Searching crystals that contain calcium for a target band gap

The search asks which of 11 crystals that contain calcium has a band gap of 3.739 eV, within 0.200 eV. The band gap is calculated with PBE in FLEUR, one candidate at a time. The geometries come from an earlier relaxation with LDA and were kept as they were for the present calculations.

Before any calculation of the target property, the mean atomic mass of every candidate was already available, as listed below.

```
candidate	mean atomic mass (u)
CaMg4O5 (Immm)	21.73
CaCu2Si2 (I4/mmm)	44.67
Ca2AgAu (Heusler)	96.25
CaO (rock salt)	28.04
CaHfCo5Ni5 (Cmm2)	67.22
CaTaCo5Ni5 (Cmm2)	67.43
Ca2TaAlO6 (I4/m)	38.41
Ca2Au2Pb (P4/mbm)	136.26
CaF2 (fluorite)	26.02
Ca2ZrPbO6 (P4/mmm)	47.46
SrCaO2 (R-3m)	39.92
```

For crystals that contain calcium, earlier results show that the mean atomic mass and the band gap mostly move in opposite directions, with a higher mean atomic mass usually meaning a smaller band gap. This pattern guided which candidates were tried.

A first calculation, for CaHfCo5Ni5, returns 0.000 eV. Since the value lies below the target, the search moves to a lower mean atomic mass and takes CaMg4O5 (21.73 u), which yields 4.529 eV. Drawing a straight line through the two most recent results places the target near a mean atomic mass of 29.66 u. The nearest remaining candidate is CaO (28.04 u), which yields 3.628 eV. That result matches the target of 3.739 eV, so this crystal is the one that was sought.